Among 9 crystals of space group P3m1 that contain sulfur, we looked for one with a density of 5.732 g/cm³, allowing 0.100 g/cm³, and evaluated the candidates one by one with rev-vdW-DF2 in CP2K 2026.2. The table gives the known mean atomic mass of every candidate.

| candidate | mean atomic mass (u) |
|---|---|
| TaMoSe2S2 | 83 |
| W4TeSe4S3 | 106 |
| MoSn2Se3S3 | 74 |
| HfTaSnS6 | 75 |
| HfReTe2S2 | 114 |
| In4Se3S | 91 |
| HfSnS4 | 71 |
| Ge4TeSe4S3 | 69 |
| Pt4Se7S | 114 |

Earlier results for crystals of space group P3m1 that contain sulfur show that those with a higher mean atomic mass mostly have a higher density, which guides the choice among these candidates.

1. We started with HfSnS4, which gives 5.145 g/cm³.
2. This is too low, so we turned to a crystal with a higher mean atomic mass: MoSn2Se3S3, whose mean atomic mass is 74 u, gives 5.337 g/cm³.
3. A linear estimate from the last two results points to a mean atomic mass of about 80 u. Among those left, TaMoSe2S2 (83 u) is closest, with a result of 6.879 g/cm³.
4. A straight line through the last two results puts the target at a mean atomic mass of about 76 u. Of the remaining candidates, HfTaSnS6 (75 u) comes nearest, and it gives 5.769 g/cm³.

The result falls within the tolerance, so this is the crystal the search was looking for.